### Selecting among crystals of space group R3m by mean nearest-neighbour distance

Which of 12 crystals of space group R3m has a mean nearest-neighbour distance of 2.62 Å, within 0.03 Å? The mean nearest-neighbour distance is calculated with CHGNet 0.3.0 in the chgnet package, one candidate at a time. Each candidate comes with its mean atomic mass, which is already known:

| candidate | mean atomic mass (u) |
|---|---|
| HfVSiC | 67.4 |
| Sc2GaInN4 | 41.3 |
| ZnS | 48.7 |
| Al2O3 | 20.4 |
| SrTiO3 | 36.7 |
| CdHgTeSe | 129.9 |
| InAlSb2 | 96.3 |
| In2SbP | 95.6 |
| MgCdTeS | 74.1 |
| Al4GaSbAs4 | 59.9 |
| MgZn4S5 | 44.6 |
| ZrWSiN | 79.3 |

Among crystals of space group R3m, a higher mean atomic mass mostly goes with a larger mean nearest-neighbour distance, as earlier results show. The search uses this to pick candidates.

The calculation for Sc2GaInN4, the first candidate, gives 2.06 Å.

The result is too low. With a higher mean atomic mass of 96.3 u, InAlSb2 is next and gives 2.76 Å.

Joining the last two results by a straight line gives a mean atomic mass of about 85.3 u. Among those left, ZrWSiN, at 79.3 u, is nearest. Its result is 2.31 Å.

From a straight line through the two latest results, the target lies at a mean atomic mass of roughly 91.0 u. We take In2SbP, with 95.6 u, and obtain 2.64 Å.

The match is within the tolerance, so the search over crystals is complete.